For Cu4Ag3Pt (Pmm2), we look for the share of Cu replaced by Pd that brings the lattice parameter a to 3.8356 Å, within 0.0010 Å. The runs are done with EAM in LAMMPS. Runs can only be done at 0, 6.25, 12.5 and 25 %. Nothing in between is available.

We start at 6.25 % and obtain 3.8398 Å.

This is too high, and a single run does not show which way to go. A second run at 0 % gives 3.8352 Å. This lies within the tolerance, and the search ends.